**Search over thickness of a film with (010) faces for a target mean nearest-neighbour distance of MgCd3Se2S2 (Cm)**

The aim was to find the thickness of a film with (010) faces at which the mean nearest-neighbour distance of MgCd3Se2S2 (Cm) reached 2.4776 Å, within 0.0010 Å. Each run was a PBEsol calculation in VASP. Runs were possible only at 4.2, 6.3, 8.4 and 10.5 Å.

The first calculation was done at 10.5 Å and gave 2.4884 Å. Because the first run had already used an extreme setting and its value was too high, the search could only move in one direction. The next run used 8.4 Å, which gave 2.4807 Å. The step had been in the right direction but too short. A run at 6.3 Å, further along, gave 2.4779 Å. Since this lay within the tolerance, the search was complete.